This search fixes the biaxial strain in the (100) plane for which BiSbTe2Se (C2/m) reaches a mean nearest-neighbour distance of 3.0145 Å, give or take 0.0020 Å. Calculations: PBE+D3(BJ), VASP 6.6.1. The only settings we can calculate are -3, -1.5, 0, +1.5 and +3 %.

Starting point 0 %. Result: 2.9964 Å.

We know that stretching a crystal usually moves its atoms apart. With the value too low, the next setting is +1.5 %, and it returns 3.0072 Å.

Drawing a straight line through the last two points puts the target near +2.5 %. At +3 %, the nearest option, we obtain 3.0134 Å.

That is within the tolerance. The search takes three runs in total.

The following table collects the runs above in chronological order.

| strain (%) | mean nearest-neighbour distance (Å) |
|---|---|
| 0 | 2.9964 |
| 1.5 | 3.0072 |
| 3 | 3.0134 |